# How to set the biaxial strain in the (001) plane so that InAgAsCl (I2_12_12_1) reaches a chosen in-plane stress

The question is at which biaxial strain in the (001) plane the in-plane stress of InAgAsCl (I2_12_12_1) reaches -0.320 GPa, within 0.080 GPa. I answered it with PET-OMat-S calculations in UPET. The settings available are -2, -1, +1 and +2 %. No other values can be run.

Starting at +2 %, the run gives 0.897 GPa. The value so far is too high. Since more stretching needs more tensile stress, the next setting to try is -1 %, and that gives -0.373 GPa. The result is within the tolerance around the target, which ends the search after two runs.